Which of these 13 crystals of space group Imm2 has a maximum zone-centre phonon frequency without LO shift of 195.20 cm⁻¹, give or take 20.00 cm⁻¹? We work through them one by one with PBE runs in the unnamed plane-wave code.

The table below gives the volume per atom of each candidate, taken from earlier calculations.

```
candidate    volume per atom (Å³)
Hf3Ti3N8                    12.25
In3Sb2As                    34.11
CsTlIF2                     33.53
YScAlN3                     11.76
YScInN3                     13.13
In5AsN4                     18.15
AlIn2As2N                   21.87
ZnCd2S3                     23.91
TaNb2CN2                    11.05
Al2Ga3SbAs4                 24.85
CsTlBrF2                    29.42
In5Sb4As                    35.06
HfPtSe2S2                   23.10
```

For crystals of space group Imm2, past results show volume per atom and maximum zone-centre phonon frequency without LO shift mostly moving in opposite directions: a larger volume per atom, a lower maximum zone-centre phonon frequency without LO shift. That steers the search.

We started with Al2Ga3SbAs4. Its maximum zone-centre phonon frequency without LO shift comes out at 360.18 cm⁻¹. Since the value exceeds the target, the next candidate is CsTlIF2, whose volume per atom is larger at 33.53 Å³. Its result is 323.60 cm⁻¹. The last result is above the target, so the search moves to a larger volume per atom. In5Sb4As, with 35.06 Å³, gives 194.31 cm⁻¹. So this crystal is the one the search was after. Done after three runs.